# A worked example: screening films with (110) faces by ionisation energy

Which of these 14 films with (110) faces has an ionisation energy of 4.71 eV, to within 0.10 eV? To find out, we calculate the ionisation energy for one candidate at a time, using PBE in VASP. For each candidate, the band gap is already known from earlier calculations. The table that follows lists them.

```
candidate,crystal structure,film,band gap (eV)
V2Mn2O7(110),C2/m,15.3 Å,0.51
KCl(110),CsCl type,13.6 Å,4.22
Al2O3(110),C2/m,5.7 Å,3.90
InP(110),zinc blende,8.4 Å,1.22
TiPtSi(110),half-Heusler,10.4 Å,0.15
Mg2As2O7(110),C2/m,10.3 Å,3.14
SiGeO4(110),I4_1md,4.4 Å,3.06
Na2Te(110),–,"8 Å, Na at the surface",1.85
Mg5Zn2O7(110),–,"10 Å, Zn at the surface",1.14
SnS2(110),Fd-3m,5.3 Å,1.17
In2AsP(110),I-42d,4.3 Å,1.68
Si2N2O(110),Cmc2_1,4.7 Å,3.30
NiPt3S4(110),Pmmm,12.0 Å,0.16
KI(110),CsCl type,15.4 Å,3.03
```

Earlier results for films with (110) faces show that those with a larger band gap mostly have a higher ionisation energy as well. We can use this to guide our choice among the candidates. To begin, we calculate Mg5Zn2O7(110) and obtain an ionisation energy of 5.64 eV. Since the value exceeds the target, the next candidate should have a smaller band gap. The calculation for TiPtSi(110), whose band gap is 0.15 eV, gives 4.19 eV. A straight line through the last two results puts the target at a band gap of about 0.51 eV. Of the candidates left, V2Mn2O7(110) comes nearest, with 0.51 eV, and it gives 5.44 eV. If we draw a straight line through the last two results, it reaches the target at a band gap of roughly 0.30 eV. The closest remaining candidate is NiPt3S4(110) (0.16 eV), which gives 5.36 eV. Here the search stops without a result. If we follow the rule that guided it and look at the values gathered so far, the band gap we are after should be between 0.15 eV and 0.16 eV. No untried candidate sits inside those bounds. Of all the crystals we computed in four runs, TiPtSi(110) came closest, with a value of 4.19 eV.